I am looking for a crystal among 10 crystals that contain arsenic whose transverse speed of sound is 2.604 km/s, within 0.050 km/s. Each candidate is calculated in turn with GFN1-xTB in tblite 0.8.0. Below, the candidates are listed with their volume per atom, taken from earlier calculations.

```
candidate    structure  volume per atom (Å³)
AlGa3SbAs3          Cm                 24.57
Al3Ga3AsP5          P1                 21.99
GaInAs2          P-4m2                 25.19
Al2Ga4SbAs5       P3m1                 24.06
Al5Ga3As4P4         Cm                 23.45
Al4As3P             Cm                 21.54
Ga6SbAsP4           Cm                 23.68
Al3As2P           Imm2                 21.50
Al2AsP              Cm                 21.46
Al5As3P2          Imm2                 21.48
```

For crystals that contain arsenic, those whose volume per atom is larger have mostly had a transverse speed of sound that is lower, according to earlier results. That guides which candidate comes next.

Starting with Al5As3P2, the transverse speed of sound is 3.157 km/s. The result is above the target. I turn to a crystal with a larger volume per atom, Al5Ga3As4P4 (23.45 Å³), which gives 2.619 km/s. That matches the target of 2.604 km/s, and the search stops after two runs.